The question is which pressure brings the mean nearest-neighbour distance of Re (hcp) to 2.7377 Å, within 0.0010 Å. Each run uses r2SCAN in VASP. Available settings for runs: 0, 2.5, 5 and 10 GPa, and none in between.

The search starts at 10 GPa and gets 2.7216 Å.

So far the result is too low, and pressure usually brings the atoms closer together. The search therefore moves to 2.5 GPa: 2.7377 Å. That meets the target of 2.7377 Å within tolerance. The search stops here, after two runs.